## Determination of the biaxial strain in the (0001) plane required for a target minimum direct gap in Zn2AsI (R3m)

For Zn2AsI (R3m), the biaxial strain in the (0001) plane required to bring the minimum direct gap to 0.818 eV, within 0.005 eV, was established by a series of r2SCAN+D3(BJ) calculations with VASP. The structures used here were obtained from a preceding relaxation with PBEsol. The available settings are restricted to -1, 0, +1 and +2 %.

A first run at +1 % gave 0.781 eV. As the result fell short of the target and one run does not indicate the direction, a second calculation was performed at +2 %, yielding 0.749 eV. A linear estimate based on the last two results places the target near -0.2 %. The closest available setting is 0 %, at which 0.809 eV was obtained. Since the previous change was insufficient though correct in direction, the next run was made further on, at -1 %, yielding 0.833 eV. Although the target of 0.818 eV is bracketed by the results for the neighbouring settings -1 % and 0 %, both deviate from it by more than the tolerance. The best agreement is found for 0 %, with 0.809 eV. By linear interpolation, the target would be reached at roughly -0.4 %.